The question here is at which biaxial strain in the (001) plane the density of ZrMo2 (cubic Laves) reaches 8.57 g/cm³, within 0.02 g/cm³, and we answer it with EAM calculations in LAMMPS. Because runs can only be done at -2.4, -1.2, 0, +1.2 and +2.4 %, the question has to be settled at one of these settings.

The search begins at 0 %, where the value is 8.66 g/cm³. Our current value is too high. Physics points the way here: stretching a crystal usually lowers its density. Following that, we moved to +2.4 % and obtained 8.46 g/cm³. From a straight line through the previous two points, the target should lie at roughly +1.1 %. Running at the nearest setting, +1.2 %, gives 8.56 g/cm³. This meets the tolerance, and the search is finished.